Among 10 crystals of space group C2/c, one with a band gap of 3.6 eV is sought. The tolerance is 0.1 eV. Calculations use WC in SIESTA 5.4.2 and cover one candidate per run.

The mean nearest-neighbour distance of each candidate is known from earlier calculations. The values are listed below.

```
candidate	mean nearest-neighbour distance (Å)
HfSiGe	2.668
TiSiGe	2.575
Li2PbO2	1.926
ZrSiGe	2.692
TaPO5	1.657
CaO2	1.794
ScInN2	2.244
MgZn2	2.735
Ta2O5	1.895
BaC2	1.837
```

The choice of candidates relies on earlier results for crystals of space group C2/c. There, the band gap mostly falls as the mean nearest-neighbour distance rises. Those with a larger mean nearest-neighbour distance mostly have a smaller band gap. First, BaC2 is tried. Its band gap is 1.9 eV. Too low. The next pick is TaPO5, whose mean nearest-neighbour distance is smaller, at 1.657 Å. It gives 3.6 eV. The condition is fulfilled by this crystal. No further candidates are examined.